Which biaxial strain in the (100) plane gives GeSe (Pnma) the band gap I want

At which biaxial strain in the (100) plane does the band gap of GeSe (Pnma) reach 0.46 eV, within 0.04 eV? I answered this with LDA calculations in GPAW 26.7.0. The crystal structures were relaxed with rev-vdW-DF2 before these calculations. I have -3, -2, -1 and 0 % to choose from when setting up runs, and nothing in between.

First run: 0 %, result 0.56 eV. Since the starting setting was already an extreme one and the result was too high, I could only move in one direction. The next run, with −2 %, gives 0.16 eV.

Between −2 % and 0 % lies the target, so −1 % is next: 0.35 eV. I stopped here without a setting that works. The neighbours −1 % and 0 % give results on either side of 0.46 eV, and neither falls within the tolerance. 0 % comes closest with 0.56 eV. Interpolating linearly between them gives about −0.5 %.